At which share of Na replaced by Li does the volume per atom of Na3Sb (P6_3/mmc) reach 19.6 Å³, within 0.5 Å³? Calculations with PBEsol in GPAW 26.7.0 answer this. Runs are possible only at 0, 33.3, 50, 83.3 and 100 %.

With 83.3 % as the starting point, the value is 21.0 Å³. With the value above target and no direction yet known, a run at 33.3 % follows and yields 25.8 Å³. Drawing a straight line through the last two points puts the target near 98 %, so 100 % comes next and gives 19.4 Å³. This falls within the tolerance, so the search for 19.6 Å³ ends with three runs.